For Bi2Te3 (R-3m) I look for the biaxial strain in the (0001) plane at which the minimum direct gap comes to 0.228 eV, within 0.006 eV, using PBEsol calculations in VASP. For the structures I relied on a prior relaxation with PBE+D3(BJ), a separate method from the one behind these numbers. My calculations are limited to the following settings: -2.25, -1.5, -0.75 and 0 %.

I begin at 0 %, which gives 0.186 eV. Since the first run sat at the edge of the range and fell short, I can only move in one direction. I take -1.5 % and obtain 0.267 eV. The linear estimate from the last two runs is about -0.78 %. The nearest setting I can use is -0.75 %, and there I obtain 0.226 eV. That is within the tolerance, so I stop here.